Search for the share of Sc replaced by In at which CuScO2 (R-3m) reaches a target lattice parameter c

The share of Sc replaced by In at which the lattice parameter c of CuScO2 (R-3m) equals 6.01 Å within 0.01 Å is sought. Calculations are carried out with r2SCAN in the unnamed plane-wave code. No setting other than 0, 33.3, 66.7 and 100 % can be used in a run.

The initial setting is 66.7 %, for which the calculation gives 6.05 Å.

With the value too high and the direction unknown, the next run is placed at 33.3 %, where 6.01 Å is found. With this result inside the tolerance, the search is complete after two runs.